### Searching among crystals of space group P4/mmm for a particular density

The task: find among 12 crystals of space group P4/mmm one whose density is 9.22 g/cm³, within 0.20 g/cm³. I worked through the candidates one at a time with LDA in CP2K.

For every candidate, the mean atomic mass is already known:

```
candidate    mean atomic mass (u)
Mg2SeS                      39.91
HgCdTe2                    142.05
GaNi5P                      56.31
MgSnTeSe                    87.40
GeSnTe2                    111.63
Sn2TeS                      99.27
ZnPbSeS                     95.90
Mg4SiPb                     55.42
TlCu4Se3                    86.93
SnPbSeS                    109.24
Cd2Sn2TeSe3                103.34
HgPbSeS                    129.71
```

Earlier results offer a useful hint for crystals of space group P4/mmm. Those with a higher mean atomic mass mostly also have a higher density, so I chose with that in mind. The search opens with TlCu4Se3, whose density turns out to be 7.96 g/cm³. The value is too low, so the next candidate has a higher mean atomic mass: SnPbSeS, at 109.24 u, giving 7.22 g/cm³. The result for SnPbSeS moved away from the target, against the rule of thumb, so the mean atomic mass is not all that counts. I carried on with the search. Falling short of the target, I turned to a crystal with a higher mean atomic mass, HgPbSeS at 129.71 u. It gives 9.21 g/cm³. This crystal fits the target of 9.22 g/cm³, and I stopped there after three runs.